The question was which of 10 films that contain indium had a band gap of 2.1 eV, within 0.1 eV. We calculated the band gap one candidate at a time, with r2SCAN in the unnamed code. Earlier work had computed the mean nearest-neighbour distance for all candidates. The values follow.

\begin{tabular}{lrrr}
\hline
candidate & crystal structure & film & mean nearest-neighbour distance (Å) \\
\hline
GaIn4P5(11-20) & R3m & 8.2 Å & 2.47 \\
InAgSe2(110) & I-42d & 10.9 Å & 2.58 \\
Mg2InCuS4(100) & I-42m & 8.4 Å & 2.39 \\
MgGaInO4(11-20) & R3m & 5.0 Å & 1.94 \\
ScInCdO4(11-20) & R3m & 6.8 Å & 2.07 \\
LiInO2(100) & I4\_1/amd & 4.3 Å & 2.13 \\
GaInF6(11-20) & R-3 & 5.2 Å & 1.86 \\
InCu4Ag2Sn(100) & – & 9 Å, In at the surface & 2.66 \\
YSc3Al2In3N9(010) & – & 7 Å, Al at the surface & 2.15 \\
InHgPSe(11-20) & R3m & 6.3 Å & 2.52 \\
\hline
\end{tabular}

The choice followed earlier results for films that contain indium. In these, the band gap was mostly smaller where the mean nearest-neighbour distance was larger.

A first calculation on InAgSe2(110) gave a band gap of 1.3 eV.

Too low. The next candidate needed a smaller mean nearest-neighbour distance. Mg2InCuS4(100) had 2.39 Å and gave 1.4 eV.

That was too low. So a crystal with a smaller mean nearest-neighbour distance came next: YSc3Al2In3N9(010), with 2.15 Å. It gave 1.2 eV.

The result for YSc3Al2In3N9(010) moved away from the target. This went against the rule of thumb. So mean nearest-neighbour distance was not all that counted. The search went on. Since the result lies below the target, we turn to a crystal with a smaller mean nearest-neighbour distance, namely MgGaInO4(11-20) at 1.94 Å. It gives 2.1 eV.

That result lay within the tolerance. This was the crystal looked for, found after four runs.